### Progress on finding the biaxial strain in its plane that gives TlI (single layer) the wanted maximum zone-centre phonon frequency without LO shift

The question for this part of the work was at what biaxial strain in its plane the maximum zone-centre phonon frequency without LO shift of TlI (single layer) comes to 99.43 cm⁻¹, within 0.60 cm⁻¹. We answered it with LDA calculations in SIESTA. Only the settings 0, +1.5, +3 and +6 % were available for runs, and no values between them have been computed.

Our starting point was +6 %, where the calculation gave 105.31 cm⁻¹.

Since the first result was too high and had come from a setting at the edge of the range, every remaining candidate lay on a single side of it. The search moved to +3 %, and this run gave 99.64 cm⁻¹.

Since this is within the tolerance, the search was complete.